# How I found the biaxial strain in the (001) plane for a chosen band gap in Cd4SeS3 (C2/m)

I wanted to find the biaxial strain in the (001) plane at which Cd4SeS3 (C2/m) has a band gap of 0.29 eV, give or take 0.01 eV, and used r2SCAN in GPAW 26.7.0 to get there. Runs are only possible at -1.5, -1, -0.5 and 0 %, so I'll stick to those.

At 0 % the first calculation gives 0.35 eV. With the first run placed at one end of the range of settings and its result too high, all remaining candidates lie on a single side. Among them, -0.5 % comes next, and it gives 0.32 eV. The straight line through the last two results hits the target around -1.00 %. The closest setting is -1 %, and that gives 0.28 eV. This is close enough to 0.29 eV, so no further runs were needed.